**HfO2 (fluorite): steering its mean nearest-neighbour distance with the pressure**

Calculations with r2SCAN in VASP 6.6.1 are used to find the pressure at which the mean nearest-neighbour distance of HfO2 (fluorite) comes to 2.1753 Å, within 0.0020 Å. The available runs cover 0, 3, 6 and 9 GPa and nothing in between.

At 3 GPa, the first calculation yields 2.1720 Å.

The value so far is too low. Since pressure usually brings the atoms closer together, the next setting to try is 0 GPa, which gives 2.1796 Å. The search ends without a match. The target, 2.1753 Å, falls between the results for 0 GPa and 3 GPa, two adjacent settings, yet both miss it by more than the tolerance. The nearest result is 2.1720 Å, from 3 GPa. Drawing a straight line between the two results puts the target at roughly 1.7 GPa.